A crystal with a band gap of 1.66 eV, within 0.10 eV, was sought among 11 crystals of three elements. The band gap was calculated for one candidate after another with G0W0@LDA in ABINIT. Structural relaxation had been carried out beforehand with PBEsol.

Known values of the mean atomic mass for all candidates are listed below.

| candidate | mean atomic mass (u) |
|---|---|
| BaTiO3 (P4mm) | 46.6 |
| Ga2AsP (P-4m2) | 61.3 |
| HfGeO4 (Cmmm) | 52.5 |
| Sc2GaN3 (P-3m1) | 33.6 |
| BaLiAs (P-6m2) | 73.1 |
| YTaO4 (P-4m2) | 55.6 |
| Cu3AgO2 (R-3m) | 55.1 |
| AlInAs2 (P-4m2) | 72.9 |
| KMgF3 (cubic perovskite) | 24.1 |
| SrTiO3 (R3m) | 36.7 |
| CsSnBr3 (cubic perovskite) | 98.3 |

Earlier results for crystals of three elements show that those with a higher mean atomic mass mostly have a smaller band gap, and this was used to guide the choice of candidates.

1. First, HfGeO4 was calculated, with a result of 3.58 eV.
2. Too high a result was obtained, and the next candidate, Ga2AsP, was picked for its higher mean atomic mass of 61.3 u. Its result is 1.60 eV.

The tolerance is met, so this is the crystal that was being looked for.